### A search among crystals that contain hafnium for a chosen density

Of 10 crystals that contain hafnium, the aim was to identify one with a density of 10.8 g/cm³, to within 0.2 g/cm³. The density was obtained with SevenNet-0 in SevenNet 0.13.0, candidate by candidate.

Each candidate's mean atomic mass was available in advance and is shown in the table below.

```
candidate,structure,mean atomic mass (u)
Hf3O,R-3c,137.9
HfRhSi,P-62m,103.2
HfTa5Si3C3,Cm,100.3
Mg2HfNbO6,P4/mmm,41.6
SrZrHfPbO6,F-43m,66.1
Ca2HfSnO6,Fm-3m,47.3
HfTi2N3,Immm,52.7
BaCaHf2O6,Pmm2,63.0
ZrHfTi4N6,C2/m,45.4
Zr2HfNi3Sn3,Imm2,99.2
```

Previous results for crystals that contain hafnium indicated that the mean atomic mass and the density mostly rose together, with a higher mean atomic mass usually meaning a higher density. This informed the selection. The first candidate was Mg2HfNbO6, whose density came out as 5.2 g/cm³. To bring the value up, the search moved to a higher mean atomic mass: HfRhSi, with 103.2 u, gave 10.8 g/cm³. This crystal met the target within the tolerance, which concluded the search after two runs.